The task is to find a biaxial strain in the (11-20) plane for GaN (wurtzite). At that biaxial strain in the (11-20) plane, the mean nearest-neighbour distance should be 1.950 Å, within 0.001 Å. Calculations with PBEsol in the unnamed code answer this. The settings at which a calculation may be performed are restricted to 0, +0.8, +1.6 and +2.4 %.

Start at 0 %. The result is 1.946 Å.

So far the result was too low. It is known that stretching a crystal usually moves its atoms apart. That pointed to +0.8 % as the next setting. The run gave 1.950 Å. This is within the tolerance. The search ends here.